The question was at which pressure the volume per atom of In3TeSeS (Cm) reaches 28.15 Å³, to within 0.20 Å³. I've tried to answer it with r2SCAN+D3(BJ) calculations in the unnamed plane-wave code. Bear in mind that the only settings available for runs are 0, 1.5, 3 and 4.5 GPa.

At 4.5 GPa, the starting point, the result was 27.31 Å³.

So far the value had come out too low. As pressure lowers the volume per atom, the sensible next step was 1.5 GPa, and that run gave 29.39 Å³.

A straight line through the last two runs reaches the target at about 3.3 GPa. The nearest available setting is 3 GPa, which gave 28.22 Å³.

That falls within the tolerance, so no further runs were needed.

The table below gathers all of those runs, in the order they were made.

| pressure (GPa) | volume per atom (Å³) |
|---|---|
| 4.5 | 27.31 |
| 1.5 | 29.39 |
| 3 | 28.22 |